Finding the right strain along [100] under uniaxial stress for the volume per atom of Ge4TeSe2S (Pm)

The volume per atom of Ge4TeSe2S (Pm) should come to 24.467 Å³, within 0.020 Å³. The question is which strain along [100] under uniaxial stress achieves this, and rev-vdW-DF2 calculations in VASP 6.6.1 settle it. Runs were possible at a fixed set of values, namely -2, -1, 0, +1 and +2 %.

The first run, at 0 %, gives 24.281 Å³. The result is too low. Basic physics says that stretching a crystal usually gives it more volume. This makes +1 % the sensible next setting. It returns 24.353 Å³. The last two runs define a straight line. It hits the target at roughly +2.6 %. At +2 %, the nearest setting, the value is 24.460 Å³. That counts as a match for 24.467 Å³. The search stops after three runs.